The biaxial strain in the (0001) plane at which the minimum direct gap of NaLiNb2O6 (R3) attains 3.16 eV, within 0.01 eV, was located by means of PBEsol calculations in VASP. Runs are available at -2, -1, 0, +1 and +2 % and at no other settings.

At +1 %, the initial run gave a value of 3.11 eV. The value is too low, and one point alone does not indicate the direction of the trend. A second run at +2 % gave 3.07 eV. A linear estimate based on the last two runs places the target near −0.3 %. We therefore calculated at 0 %, the closest available setting, and obtained 3.16 eV. The result is within the tolerance, and no further runs were needed. In total the search took three runs.